Identification of a crystal with a specified density among crystals of space group F-43m

Which of 11 crystals of space group F-43m has a density of 4.488 g/cm³, within 0.200 g/cm³? Candidates were calculated one at a time using PBE in VASP. The table below gives the known mean atomic mass for every candidate.

| candidate | mean atomic mass (u) |
|---|---|
| NaOs2H6 | 45 |
| ScTeI4 | 113 |
| KZnWO4 | 50 |
| Ba4AlAs | 109 |
| Y5Ti | 82 |
| Nb3C5 | 42 |
| Li4ZrO3 | 21 |
| Si4Cl | 30 |
| Sb4C3 | 75 |
| Ta2Be | 124 |
| Zr5N | 78 |

Earlier results for crystals of space group F-43m showed that those with a higher mean atomic mass mostly had a higher density. This trend was used to choose the next candidate. Run one was done for KZnWO4 and gave 3.515 g/cm³. To bring the value up, a higher mean atomic mass was needed. Sb4C3, at 75 u, was calculated and returned 3.273 g/cm³. Against expectation from the mean atomic mass, the result for Sb4C3 moved away from the target. The search was continued. Since the value fell short of the target, Y5Ti was chosen for its higher mean atomic mass of 82 u. The result was 4.404 g/cm³. With 4.404 g/cm³, Y5Ti was within tolerance, and the search ended after three runs.